Which of 13 crystals that contain nitrogen comes to a formation energy of -0.50 eV/atom, within 0.06 eV/atom, was determined through successive PBE calculations in VASP 6.6.1, one candidate per run. The volume per atom of each candidate is known from earlier calculations and is listed in the following table.

| candidate | volume per atom (Å³) |
|---|---|
| InAlN2 (P-4m2) | 13.1 |
| Ti4Mo2BN (P-3m1) | 13.6 |
| Sc4AlInN6 (Pmmn) | 11.4 |
| EuSnSbN (P3m1) | 24.7 |
| Ti4NbN5 (I4/m) | 9.8 |
| Ti5CN4 (R-3m) | 9.7 |
| Ti5C2N3 (I4/mmm) | 9.8 |
| Sc2AlN3 (P-3m1) | 10.5 |
| BaTeCNCl (P2_1/m) | 28.5 |
| AlGaIn4N6 (Cm) | 14.3 |
| HfCr2AlN4 (P2/m) | 9.6 |
| In2SbN (R-3m) | 20.8 |
| Si5GeN8 (Cc) | 11.0 |

For crystals that contain nitrogen, earlier calculations indicate that the formation energy is mostly higher where the volume per atom is larger. The search made use of this. The initial candidate, AlGaIn4N6, has a calculated formation energy of -0.21 eV/atom. The value being too high, the search turns to Sc4AlInN6, which has a smaller volume per atom (11.4 Å³). Its calculated value is -1.33 eV/atom. A linear estimate from the two latest results places the target near a volume per atom of 13.5 Å³. The nearest remaining crystal is Ti4Mo2BN (13.6 Å³), which yields -0.43 eV/atom. According to a linear estimate, the target corresponds to a volume per atom of about 13.4 Å³. The candidate closest to this among those left is InAlN2 (13.1 Å³), with a result of -0.58 eV/atom. The search ended without a match. Taken together, the results and the rule that guided the search place the sought crystal at a volume per atom between 13.1 Å³ and 13.6 Å³, yet none of the remaining candidates falls within that interval. The closest value obtained was that of Ti4Mo2BN, at -0.43 eV/atom.